This search runs through 9 films with (010) faces one by one. It stops at an ionisation energy of 4.789 eV, within 0.050 eV. All calculations use PBEsol in GPAW 26.7.0. Each candidate has a mean nearest-neighbour distance from earlier calculations. These are listed below.

```
candidate         crystal structure                    film  mean nearest-neighbour distance (Å)
MgZn3O4(010)                   Amm2                  11.7 Å                                 1.91
Al3GaS6(010)                     Cm                   3.6 Å                                 2.22
AlBN2(010)                   Pmc2_1                   5.0 Å                                 1.64
Al2Ga3Sb4As(010)                 Cm                   8.6 Å                                 2.57
Si5C3(010)                       Cm                   6.4 Å                                 1.79
HfSnO4(010)                       –  10 Å, O at the surface                                 2.02
VNiTe4(010)                  P2_1/m                   7.2 Å                                 2.49
AlGa2In2As5(010)                 Cm                   8.2 Å                                 2.48
TaNbAs2(010)                   Imm2                   3.4 Å                                 2.50
```

Among films with (010) faces, a larger mean nearest-neighbour distance mostly goes with a lower ionisation energy. Earlier results show this. The choice of candidate follows it.

AlBN2(010) is calculated first. It gives 5.239 eV.

The result is too high. Next is MgZn3O4(010), with a larger mean nearest-neighbour distance (1.91 Å). It gives 5.969 eV.

The result for MgZn3O4(010) moved away from the target. This goes against the rule of thumb. The mean nearest-neighbour distance alone does not decide the outcome. As the value is too high, the next candidate should have a larger mean nearest-neighbour distance. For AlGa2In2As5(010), with 2.48 Å, the calculation gives 5.074 eV.

The result exceeds the target. So the search moves to a larger mean nearest-neighbour distance, picking Al2Ga3Sb4As(010) (2.57 Å). The result is 4.784 eV.

This is the crystal sought. The search ends.